**Finding the biaxial strain in the (10-10) plane that gives ScGa2InO6 (P-3m1) a chosen mean nearest-neighbour distance**

For ScGa2InO6 (P-3m1), the question is which biaxial strain in the (10-10) plane gives a mean nearest-neighbour distance of 1.9700 Å within 0.0010 Å. It is answered with PBEsol calculations, run in VASP. Only the settings -3, -2, -1 and 0 % are available for runs.

The result of the first run, at 0 %, is 1.9800 Å.

It is known that stretching a crystal usually moves its atoms apart. As the value obtained so far is too high, the search moves to −2 %, and the result there is 1.9613 Å.

Drawing a straight line through the two latest points puts the target at roughly −1.1 %. At −1 %, the nearest available setting, the result is 1.9704 Å.

The target, 1.9700 Å, is reached within the tolerance, so the search ends.

Below, the same runs are summarized in a single table, ordered as they were carried out.

| strain (%) | mean nearest-neighbour distance (Å) |
|---|---|
| 0 | 1.9800 |
| −2 | 1.9613 |
| −1 | 1.9704 |